A search among crystals of space group Pm for a chosen volume per atom

Which of 10 crystals of space group Pm has a volume per atom of 53.957 Å³, within 1.000 Å³? To find out, the volume per atom is calculated with PBE in VASP 6.6.1 for one candidate at a time. Before the search begins, the mean atomic mass is known for all candidates. The values are listed below.

```
candidate      mean atomic mass (u)
Ba2Mg3ZrHfCo2                 81.68
NbBiTe5                      134.27
ZrHfNbNiSi4                   66.71
Ge2BiSb3Te8                  124.31
MnFe4Co3Pt2                   84.53
MgCuGe2O4                     37.14
Al3As3N8                      29.84
Sc2Sb2Te3Se3                  95.31
Ni2PdRuSi2Ge2                 65.79
Cs2SnPbBr3Cl3                 93.78
```

For crystals of space group Pm, earlier results indicate that the volume per atom is mostly larger where the mean atomic mass is higher. The choice of candidates follows this trend.

Starting with MgCuGe2O4, we obtain a volume per atom of 16.678 Å³. To raise the value, the next candidate is NbBiTe5, with a higher mean atomic mass, namely 134.27 u. Its result is 53.584 Å³. This value lies within the tolerance of the target, so this crystal is the one we were looking for.